At which pressure does the mean nearest-neighbour distance of Sc2AlP3 (P-6m2) reach 2.60 Å, within 0.01 Å? r2SCAN calculations in GPAW answer this. Calculations are available only at the following settings: 0, 2.5, 5, 7.5 and 10 GPa.

At 10 GPa, the first run yields 2.55 Å. Because pressure usually brings the atoms closer together and the value so far is too low, 5 GPa is the setting to try next. It gives 2.58 Å. A linear estimate from the last two runs points to about 1.7 GPa. The closest setting available is 2.5 GPa, which gives 2.60 Å. The result meets the target of 2.60 Å within the tolerance, so no further run is needed. The search took three runs.